Among 12 films that contain arsenic, we search for one whose surface energy is 1.116 J/m² within 0.020 J/m². The candidates are calculated one by one with PBE, using VASP 6.6.1. For each candidate, the mean nearest-neighbour distance from earlier calculations is listed here.

| candidate | crystal structure | film | mean nearest-neighbour distance (Å) |
|---|---|---|---|
| CaZn2As2(10-11) | P-3m1 | 12.9 Å | 2.593 |
| In3As2P(11-20) | P3m1 | 4.3 Å | 2.574 |
| Al2In3As4P(11-20) | R3m | 8.4 Å | 2.531 |
| CaNi2As2(100) | I4/mmm | 8.2 Å | 2.447 |
| AlGaBiAs(11-20) | R3m | 8.6 Å | 2.557 |
| Tl2Ag2AsCl(100) | Pmn2_1 | 9.2 Å | 2.681 |
| AlInSbAs(110) | P222_1 | 13.1 Å | 2.594 |
| Ga6AsP5(100) | C2 | 17.6 Å | 2.379 |
| Ga4As3P(010) | Cm | 4.0 Å | 2.380 |
| B2AsN(010) | C2/m | 3.9 Å | 1.548 |
| In5Sb4As(100) | I-4m2 | 4.7 Å | 2.776 |
| Ga3Sb2As(11-20) | P3m1 | 4.3 Å | 2.545 |

In films that contain arsenic, as earlier results show, the surface energy mostly decreases as the mean nearest-neighbour distance becomes larger. This served as our guide in the search.

The first candidate is In3As2P(11-20), and its surface energy comes out as 0.381 J/m².

The result is below the target. We therefore pick B2AsN(010), whose mean nearest-neighbour distance is smaller at 1.548 Å, and obtain 1.126 J/m².

This crystal therefore meets the requirement, which completes the search after two runs.